I wanted to find which of 11 crystals that contain tantalum has an effective hole mass of 1.45 mₑ, within 0.07 mₑ, calculating the effective hole mass for one candidate at a time with r2SCAN+rVV10 in VASP.

I start from the minimum direct gap of the candidates, which earlier calculations have already determined. The values are listed below.

\begin{tabular}{lrr}
\hline
candidate & structure & minimum direct gap (eV) \\
\hline
TaAgO3 & R-3c & 2.3 \\
Ta2O5 & Cm & 3.6 \\
ScTaSn2O6 & Pmm2 & 2.4 \\
K2TaNbO6 & C2 & 4.3 \\
TaBiC2 & P6\_3mc & 1.6 \\
Na2TaNbO6 & C2 & 4.4 \\
TaTl3O4 & I-43m & 3.1 \\
HfTa2GeO8 & Pmm2 & 1.5 \\
NaLiTa2O6 & Amm2 & 3.4 \\
TaFeSb & half-Heusler & 1.7 \\
Ta2O5 & Cmmm & 3.3 \\
\hline
\end{tabular}

Among crystals that contain tantalum, earlier results indicate that a larger minimum direct gap usually comes with a larger effective hole mass. This tells me which candidate to try.

Starting candidate: K2TaNbO6, result 1.69 mₑ.

To bring the value down, I picked Ta2O5 (Cm), with a smaller minimum direct gap (3.6 eV), and got 2.23 mₑ.

For Ta2O5 (Cm) the value moved the wrong way, so the minimum direct gap is only a rough guide. The search continued. Since the value exceeds the target, I took ScTaSn2O6, whose minimum direct gap is smaller at 2.4 eV. The result was 0.49 mₑ.

By a linear estimate from the last two results, the target corresponds to a minimum direct gap near 3.1 eV. The closest candidate left is TaTl3O4, at 3.1 eV. It gave 1.44 mₑ.

That matches the target of 1.45 mₑ within the tolerance, so this is the crystal I was after.